To find the share of Ge replaced by Pb giving GeSiC2 (P3m1) a band gap of 0.7 eV (tolerance 0.1 eV), a series of PBEsol calculations was run in the unnamed code. Only the settings 0, 33.3, 66.7 and 100 % can be run.

A first calculation at 0 % yields 2.2 eV. Run 1 was made at an extreme setting. Its result exceeds the target, which leaves the settings on one side as the only candidates. 33.3 % follows and yields 1.7 eV.

A linear estimate from the last two points puts the target near 100 %. The run at 100 %, the closest available setting, gives 0.7 eV. The deviation from the target is within the tolerance, which ends the search.